The target is an in-plane stress of -5.641 GPa for MnFeGe (P6_3/mmc), with a tolerance of 0.600 GPa. The setting varied is biaxial strain in the (0001) plane. Each run is an LDA calculation in VASP. The settings that can be computed are -1, -0.5, +0.5 and +1 %.

Starting at +1 % gives a value of 5.298 GPa. A value that is too high calls for a change of setting. It is known that more stretching needs more tensile stress. This points to -0.5 %. With -0.5 %, the value is -2.849 GPa. A straight line through the last two runs reaches the target at about -1.01 %. The nearest available setting is -1 %. It gives -5.840 GPa. This lies close enough to the target of -5.641 GPa. The search stops after three runs.